Calculations with PBE+D3, carried out in SIESTA 5.4.2, were used to determine the pressure at which the lattice parameter a of AlHO2 (Pmn2_1) equals 2.842 Å within 0.002 Å. Results exist for the settings 0, 2.5, 5 and 10 GPa only. Intermediate settings were not computed.

A first calculation at 0 GPa gives 2.853 Å. As pressure usually shortens the lattice parameters, and the value obtained so far was too high, the search continued with 5 GPa. The result was 2.831 Å. A linear estimate from the last two results places the target near 2.5 GPa. The closest setting, 2.5 GPa, gives 2.842 Å. This is within the tolerance, and the search ends here.